Using PBEsol in VASP, we look for the share of Co replaced by Fe that brings the lattice parameter c of CoSn (P6/mmm) to 4.232 Å, within 0.010 Å. Keep in mind that the settings are fixed in advance. Only 0, 33.3, 66.7 and 100 % can be used.

At 66.7 %, the first run gives a value of 4.266 Å. We are above the target, but one run cannot tell us the direction. A second run at 100 % gives 4.368 Å.

The last step went the wrong way. So the next run is on the other side, at 33.3 %, and gives 4.237 Å. This meets the tolerance, and the search finishes.